Calculations with r2SCAN in the unnamed code are used to find the biaxial strain in the (110) plane at which the volume per atom of HfSiO4 (I4_1/amd) is 10.65 Å³, within 0.02 Å³. Runs can be performed at -2, -1, 0, +1 and +2 % and at no other settings.

The initial run is made at 0 % and yields 10.78 Å³. The current value is too high. It is known that stretching a crystal usually gives it more volume. The search therefore moves to -1 %, which yields 10.69 Å³. The change was in the right direction but insufficient, so the next run is made further on, at -2 %. It yields 10.59 Å³. The target, 10.65 Å³, lies between the results for -2 % and -1 %, which are neighbouring settings, but neither result is within the tolerance. The closest is -1 %, with 10.69 Å³. A linear interpolation between the two results reaches the target at about -1.4 %.